Finding the biaxial strain in the (0001) plane at which Cr3C2N (P-62m) reaches a target volume per atom

Here the biaxial strain in the (0001) plane is varied until the calculated volume per atom of Cr3C2N (P-62m) lies within 0.020 Å³ of 7.933 Å³. All runs use PET-MAD-S 1.6 in UPET 0.3.1. Calculations are limited to a fixed set of settings, namely -1.6, -0.8, 0, +0.8 and +1.6 %.

The initial run is made at -0.8 % and returns 8.030 Å³.

The latest result is too high. The next setting is taken from the side indicated by the fact that stretching a crystal usually gives it more volume, so the search proceeds to -1.6 %, where the value is 7.935 Å³. With this, the target of 7.933 Å³ is met within the tolerance, and no further runs are needed.